Crystals of space group P6_3mc screened for minimum optical phonon frequency

The task is to identify which of 11 crystals of space group P6_3mc has a minimum optical phonon frequency within 2.00 cm⁻¹ of 87.06 cm⁻¹, calculating the minimum optical phonon frequency with PET-OMAD-S in UPET for one candidate at a time.

The candidates and their mean nearest-neighbour distances, as obtained in earlier calculations, are as follows.

| candidate | mean nearest-neighbour distance (Å) |
|---|---|
| MgZnSe2 | 2.473 |
| ScCdGe | 2.754 |
| Mg2Ni3O8 | 1.878 |
| TaInC2 | 2.056 |
| TaGaC2 | 2.021 |
| HgS | 2.542 |
| MoSiC2 | 1.920 |
| KSnAs | 2.900 |
| NaSnP | 2.713 |
| Zn2CdO3 | 1.992 |
| Mg2Pd3O8 | 1.982 |

Within crystals of space group P6_3mc, earlier results link a larger mean nearest-neighbour distance to a lower minimum optical phonon frequency in most cases. Candidates are chosen with this in mind.

We start with TaGaC2: 55.18 cm⁻¹. To bring the value up, Mg2Ni3O8 is chosen for its smaller mean nearest-neighbour distance of 1.878 Å. It yields 87.63 cm⁻¹. This value matches the target of 87.06 cm⁻¹ within the tolerance, so the search ends with this crystal.